So here's the problem: of 10 crystals of three elements, which one has a mean nearest-neighbour distance of 2.137 Å, to within 0.040 Å? We'll compute the mean nearest-neighbour distance one candidate at a time, with PBE in VASP. The mean atomic mass of every candidate is known in advance, so here it is.

| candidate | structure | mean atomic mass (u) |
|---|---|---|
| AlGa4P5 | I-4 | 46.07 |
| Y2ZrO5 | Cmcm | 43.63 |
| Li2LaSn | Heusler | 67.88 |
| HfVSi | half-Heusler | 85.84 |
| Fe3RhN | Pm-3m | 56.89 |
| Cd2SbI | R-3m | 118.37 |
| GaInO2 | Cmmm | 54.14 |
| FePdB | Cm | 57.69 |
| Pb6Te5Se | C2/m | 163.35 |
| Mg4As2S | P4/mmm | 39.87 |

Among crystals of three elements, a higher mean atomic mass has mostly gone with a larger mean nearest-neighbour distance in earlier results, so we can use the mean atomic mass as a guide.

Let's begin with GaInO2. Its mean nearest-neighbour distance is 2.018 Å. Since that's too low, we look for a higher mean atomic mass. For Li2LaSn the mean atomic mass is 67.88 u, and the result is 3.044 Å. A linear estimate from the last two results points to a mean atomic mass of roughly 55.73 u. So we take Fe3RhN, whose mean atomic mass is 56.89 u, and get 2.080 Å. A straight line through the last two results puts the target at a mean atomic mass of about 57.54 u. Of the crystals left, FePdB comes nearest with 57.69 u, and it gives 2.139 Å. So this crystal is the match, and the search ends after four runs.